At which biaxial strain in the (0001) plane does the mean nearest-neighbour distance of SnPbSbCl (R3m) come to 3.040 Å, within 0.001 Å? We answer this with PBEsol calculations in VASP 6.6.1. Calculations are available only at -1, 0, +1 and +2 %.

The first run, at +1 %, gives 3.056 Å. It is known that stretching a crystal usually moves its atoms apart. As the result was too high, the search moved to 0 % and obtained 3.048 Å. From the last two runs, a linear estimate puts the target at about -1.0 %. The closest available setting is -1 %, which gives 3.040 Å. The result meets the target of 3.040 Å within the tolerance, ending the search after three runs.